**The pressure at which CdS (wurtzite) reaches a target change in volume per atom**

Calculations with PET-MAD-S 1.6 in UPET locate the pressure at which the change in volume per atom of CdS (wurtzite) comes to -4.402 %, accepting a deviation of 0.200 %. We compute this quantity only at 1, 2, 3 and 4 GPa.

The first run, at 1 GPa, gives -1.574 %. Because the first run sits at an extreme setting and its value exceeds the target, every remaining candidate lies on one side. The next run uses 3 GPa and yields -4.404 %. This result lies within the tolerance, and the search ends.